## A search over the biaxial strain in the (001) plane for a target mean nearest-neighbour distance of AlAs (zinc blende)

I ask at which biaxial strain in the (001) plane the mean nearest-neighbour distance of AlAs (zinc blende) reaches 2.4819 Å, within 0.0020 Å, and answer this with PBE calculations in Quantum ESPRESSO 7.5. Only the settings -4.5, -3, -1.5 and 0 % could be computed, so the answer has to be chosen from among them.

At -3 %, the first calculation yields 2.4568 Å.

At this point my result was too low. It is known that stretching a crystal usually moves its atoms apart, so the next setting I chose was 0 %, and it yielded 2.4828 Å.

This matches the target of 2.4819 Å within the tolerance, so I stopped the search after two runs.

I estimate by interpolation between the runs that 2.4819 Å exactly is reached at about -0.10 %.